The formation energy of crystals that contain molybdenum: a targeted search

The question addressed here is which of 11 crystals that contain molybdenum reaches a formation energy of −0.731 eV/atom, allowing a deviation of 0.030 eV/atom. Candidates were calculated singly with PBEsol in GPAW 26.7.0.

The following table lists the mean nearest-neighbour distance of each candidate, taken from earlier calculations.

| candidate | mean nearest-neighbour distance (Å) |
|---|---|
| YTaW3Mo (R3m) | 2.82 |
| TiTaW2Mo4 (P4/mmm) | 2.72 |
| NbWMo2Ge8 (Pmmm) | 2.69 |
| Nb2Mo2CN3 (P3m1) | 2.17 |
| NbMo2CN2 (P-6m2) | 2.18 |
| AgPtMo6 (Pm-3) | 2.55 |
| ZrMo2 (cubic Laves) | 2.81 |
| TaMo5 (P2/m) | 2.70 |
| NbMo5 (Cmmm) | 2.70 |
| MoAsP (Cmc2_1) | 2.36 |
| Ta2ReMoP4 (Pmm2) | 2.45 |

In earlier results for crystals that contain molybdenum, crystals with a larger mean nearest-neighbour distance have mostly shown a higher formation energy. This observation is used to choose among the candidates.

For NbWMo2Ge8, the first candidate, the calculated formation energy is −0.243 eV/atom.

To lower the result, a candidate with a smaller mean nearest-neighbour distance is needed. MoAsP, at 2.36 Å, gives −0.485 eV/atom.

The value lies above the target. NbMo2CN2, whose mean nearest-neighbour distance is smaller at 2.18 Å, is therefore calculated next and gives −0.754 eV/atom.

The result falls within the tolerance, so this crystal is the one that was looked for, and the search ends after three runs.